At what biaxial strain in the (001) plane does Si3N4 (I-43d) get a minimum direct gap of 3.985 eV, within 0.007 eV? Calculations with PBEsol in SIESTA 5.4.2 answer that. The available runs are at 0, +0.5, +1 and +1.5 %, and computing at any other setting was not possible.

First try: 0 %, which gives 4.030 eV. With the first run at the end of the range already too high, the search could only move one way. Running +1 % gave 3.963 eV. Linearly, the last two runs point to about +0.67 %. I used +0.5 %, the nearest setting, and got 3.998 eV. In the end no available setting works. The target, 3.985 eV, lies between the results of the neighbouring settings +0.5 % and +1 %, and both fall outside the tolerance. +0.5 % is closest, at 3.998 eV, and a straight-line estimate between the two puts the target near +0.69 %.

If you want to check the numbers, every run is in the table below, in the order of the steps above.

| strain (%) | minimum direct gap (eV) |
|---|---|
| 0 | 4.030 |
| 1 | 3.963 |
| 0.5 | 3.998 |